The question is at which biaxial strain in the (001) plane the band gap of Sc3Al3Ga2P8 (Cmm2) reaches 1.04 eV, to within 0.01 eV. We answer it by calculation with TPSS in VASP 6.6.1. The structures used here were not relaxed with the same method. They had been relaxed earlier with r2SCAN. We should keep in mind that runs can only be made at the following settings: -1.6, -0.8, 0, +0.8 and +1.6 %.

The first run, at 0 %, gives 0.96 eV.

That is too low, and from one run we cannot tell which way to go. So we try +1.6 % as well, which gives 1.04 eV. That lies within the tolerance of the target, so the search ends here.